This brief seeks the biaxial strain in the (100) plane that brings the strain normal to the plane of Na3Li3CdBr8 (C2/m) to 1.25 % within 0.10 %, using PET-MAD-S 1.6 in UPET. The available settings are limited to -1.5, -0.75, +0.75 and +1.5 %.

First run: -1.00 % at +1.5 %. Because a crystal that is stretched in a plane usually gets thinner across it, a value that is too low points towards +0.75 %. That setting yields -0.51 %.

A straight line through the last two runs reaches the target at about -1.94 %. The nearest available setting is -1.5 %, which gives 1.19 %. The result is close enough to the target, and no further runs are needed.